**Searching crystals that contain lutetium for a target volume per atom**

Among 11 crystals that contain lutetium, the question is which has a volume per atom of 11.0 Å³, within 0.4 Å³. To answer it, candidates are calculated in turn with SevenNet-l3i5+D3(BJ) in SevenNet.

The table below lists each candidate with its mean atomic mass, which is known in advance.

```
candidate,structure,mean atomic mass (u)
LaLuO3,R-3c,72.38
LuScI2O2,P4mm,84.29
LuBiS2O,P4/nmm,92.81
LuAlO3,P3m1,49.99
LuNbSi2O8,I-4m2,37.67
La2LuAlO6,Pm,57.58
Lu2YAlO6,R32,56.18
LuScAl2O6,P-3m1,36.99
LuScIn2O6,I-42m,54.56
Lu2YTiO6,R32,58.27
Li2LuBiS4,C2/m,65.76
```

Within crystals that contain lutetium, the volume per atom has mostly been larger where the mean atomic mass is higher, according to earlier results. This rule, limited to crystals that contain lutetium, steers the choice of candidates. First calculated is Li2LuBiS4, and the result is 19.6 Å³. The value is too high. A lower mean atomic mass should help, so LuScAl2O6 (36.99 u) is next. Its result is 10.8 Å³. That is within the tolerance of the target, and this crystal is the one we wanted.